Among 15 crystals that contain silicon, find one with a bulk modulus of 60.4 GPa to within 7.0 GPa. Each candidate needs its own SevenNet-0 calculation in SevenNet.

Each candidate's volume per atom is already known from earlier work. Here they are.

\begin{tabular}{lr}
\hline
candidate & volume per atom (Å³) \\
\hline
TaVSi2Ge2 (C2) & 14.87 \\
VNi4Si10 (R-3m) & 13.74 \\
Ti2Mo2SiC3 (P6\_3/mmc) & 11.76 \\
TiCo2MoSi2 (Pmn2\_1) & 12.85 \\
Si2Sn2C (R3m) & 20.84 \\
Si5GeSn3C9 (P31m) & 12.68 \\
Ti5Pt5Si2Ge3 (R3m) & 17.60 \\
Hf3Pt2Si3 (Cmcm) & 16.93 \\
Si2GeSnO8 (P-1) & 9.48 \\
Si5Sn3 (R3m) & 25.53 \\
Ti2TaPd3Si3 (Amm2) & 15.07 \\
HfSiC2 (P6\_3mc) & 12.81 \\
FeNiSiGe (P2\_1) & 11.93 \\
CoRuSiGe (P4mm) & 12.40 \\
SnSiO4 (C222\_1) & 17.79 \\
\hline
\end{tabular}

Earlier results for crystals that contain silicon show a pattern. Those with a larger volume per atom mostly have a lower bulk modulus. This guides our choice.

The first candidate is Si2GeSnO8. Its bulk modulus comes out at 224.8 GPa.

That is too high. So we pick a crystal with a larger volume per atom: Si2Sn2C, whose volume per atom is 20.84 Å³. It gives 57.3 GPa.

So this crystal is the one sought. We stop here.